At what biaxial strain in the (001) plane does Dy2TeO2 (I4/mmm) have a density of 8.312 g/cm³, to within 0.008 g/cm³? I find out with calculations in the chgnet package, using CHGNet 0.3.0. For this question I am restricted to runs at -0.75, 0, +0.75 and +1.5 %.

I start at 0 % and obtain 8.382 g/cm³. I next try +1.5 %, because the current value is too high and stretching a crystal usually lowers its density. The run gives 8.261 g/cm³. A linear estimate from the last two runs puts the target near +0.87 %. I run at +0.75 %, the closest available setting, and get 8.316 g/cm³. This meets the target of 8.312 g/cm³ within the tolerance, so no further run is needed.